Screening crystals of two elements by effective electron mass

Find one of 11 crystals of two elements whose effective electron mass is 0.34 mₑ, within 0.01 mₑ. You compute the candidates one after another using PBEsol in FLEUR. The structures come from an earlier relaxation with r2SCAN, not with the method used here. Previous calculations supply the band gap of all candidates, listed below.

| candidate | band gap (eV) |
|---|---|
| CdTe (zinc blende) | 0.55 |
| AgCl (rock salt) | 0.73 |
| AlF3 (ReO3 type) | 7.68 |
| Li3Sb (P6_3/mmc) | 0.45 |
| Rb2Te (antifluorite) | 1.83 |
| InF3 (R-3c) | 4.15 |
| Rb2S (antifluorite) | 1.92 |
| Cu2Se (Pn-3m) | 1.57 |
| Rb2Se (antifluorite) | 1.75 |
| ZnO (P4_2/mnm) | 0.72 |
| RuS2 (Pa-3) | 0.65 |

Among crystals of two elements, those with a larger band gap mostly have a larger effective electron mass in earlier results, and this guides our choice.

For ZnO, the first candidate, you obtain 0.15 mₑ. The value is too low. Next is InF3, whose band gap of 4.15 eV is larger, and the result is 0.49 mₑ. From a linear estimate, the target sits at a band gap of about 2.64 eV. Rb2S, with 1.92 eV, is the nearest candidate left and gives 0.34 mₑ. That matches the target of 0.34 mₑ, and the search ends after three runs.